# Solving for biaxial strain in the (11-20) plane: the density of Co2RuSi6 (P-3m1)

The task: find the biaxial strain in the (11-20) plane at which Co2RuSi6 (P-3m1) has a density of 5.345 g/cm³, to within 0.007 g/cm³. We compute with r2SCAN in the unnamed plane-wave code. Runs are possible at -1, 0, +1 and +2 %, and at no other setting.

At 0 %, the first calculation yields 5.394 g/cm³.

The current result is too high. We use the fact that stretching a crystal usually lowers its density and choose +2 % as the next setting. This run gives 5.295 g/cm³.

The last two runs, joined by a straight line, reach the target near +1.0 %. The run at +1 %, the nearest setting, returns 5.341 g/cm³.

That is close enough to the target 5.345 g/cm³, and the search ends. It takes three runs in total.